In this exercise, the estimated Vickers hardness of 16 crystals of space group P3m1 that contain phosphorus is calculated candidate by candidate with PET-MAD-S 1.6+D3(BJ) in UPET, until one is found at 4.3 GPa within 0.3 GPa.

The mean nearest-neighbour distance of each candidate is known from earlier calculations and is listed in the following table.

| candidate | mean nearest-neighbour distance (Å) |
|---|---|
| AlGaInP3 | 2.3818 |
| Al3As2P | 2.4031 |
| GaIn2SbP2 | 2.4914 |
| In3As2P | 2.5852 |
| Al2BAsP2 | 2.2155 |
| Al2BP2N | 1.9493 |
| Al2InP2N | 2.2403 |
| Ga3As2P | 2.3955 |
| GaBPN | 1.7747 |
| GaAlP2 | 2.3537 |
| Al2InAsP2 | 2.3946 |
| In6As5P | 2.6069 |
| In3SbAsP | 2.6154 |
| Ga6As5P | 2.4172 |
| AlInAsP | 2.4659 |
| AlGa2P3 | 2.3512 |

The choice is guided by a tendency seen in earlier results for crystals of space group P3m1 that contain phosphorus: a larger mean nearest-neighbour distance mostly goes with a lower estimated Vickers hardness.

For Ga3As2P, the first candidate, the estimated Vickers hardness is found to be 6.6 GPa.

The result exceeds the target. We therefore turn to In3As2P, whose mean nearest-neighbour distance is larger at 2.5852 Å, and obtain 3.8 GPa.

The value lies below the target, which points to a crystal with a smaller mean nearest-neighbour distance. For GaIn2SbP2, with 2.4914 Å, the result is 4.4 GPa.

With 4.4 GPa, GaIn2SbP2 meets the target of 4.3 GPa. The search required three runs.